At which pressure does the static permittivity of MgS (rock salt) reach 11.66, within 0.10? Calculations with PBEsol+D3(BJ)-ATM in the unnamed code are used to find it. No settings other than 0, 2.5, 5 and 10 GPa can be run.

Run 1, at 2.5 GPa: 12.41.

Since one run cannot show the direction, and the value is above the target, the next run is at 5 GPa. It yields 11.68. That meets the target of 11.66. Search complete.